Using LDA in FLEUR MaX-R8.1, I look for the shear strain between [110] and [001] at which the band gap of MgO (rock salt) equals 4.505 eV, within 0.009 eV. For the structures themselves I relied on a prior relaxation with PBEsol. Runs are available at 0, +1.5, +3 and +4.5 % and at no other setting.

I start at 0 % and get 4.622 eV.

Because the first setting was already the last one available in its direction, a value that is too high leaves me with one side to search. I pick +3 % and obtain 4.500 eV.

That is close enough to 4.505 eV, and the search ends.